9 crystals of three elements are candidates. Goal: formation energy -2.5784 eV/atom within 0.1000 eV/atom. The formation energy of each is computed in turn with r2SCAN in the unnamed plane-wave code. The table below lists the mean nearest-neighbour distance of every candidate, taken from earlier calculations.

```
candidate  structure  mean nearest-neighbour distance (Å)
ZrTi2N3        P-3m1                               2.1613
Nb2AlN      P6_3/mmc                               2.3559
MgCdTe2         P3m1                               2.8123
MgZn7Si4       P-43m                               2.5366
In2PN          P-4m2                               2.3023
LuCuO2          R-3m                               1.9191
LaTaO4         P-4m2                               2.1569
ThAlIr         P-62m                               2.8058
Fe6Co5Ni        Cmmm                               2.4503
```

Among crystals of three elements, a larger mean nearest-neighbour distance mostly goes with a higher formation energy, according to earlier results. The search uses this.

The search begins with ThAlIr, which gives -1.0285 eV/atom.

Above target. Nb2AlN, whose mean nearest-neighbour distance is smaller at 2.3559 Å, gives -0.8293 eV/atom.

Nb2AlN moves the value away from the target. The rule of thumb fails here, and mean nearest-neighbour distance is not the only factor. The search continues. A candidate with a smaller mean nearest-neighbour distance should bring the value down. The next one is LuCuO2, whose mean nearest-neighbour distance is 1.9191 Å, and it gives -2.5805 eV/atom.

This crystal matches the target of -2.5784 eV/atom. The search ends after three runs.